The task is to find the biaxial strain in the (010) plane at which TaW6 (Fmmm) has a strain normal to the plane of 1.4 %, within 0.1 %, using GFN1-xTB calculations in tblite. Runs are possible at -2, -1, +1 and +2 %, and at no other settings.

At -1 %, the starting point, the result is 0.7 %.
It is well established that a crystal that is stretched in a plane usually gets thinner across it. Given that the current value is too low, -2 % is the natural next choice, and it yields 1.4 %.
This lands close enough to the target of 1.4 %, and the search stops there.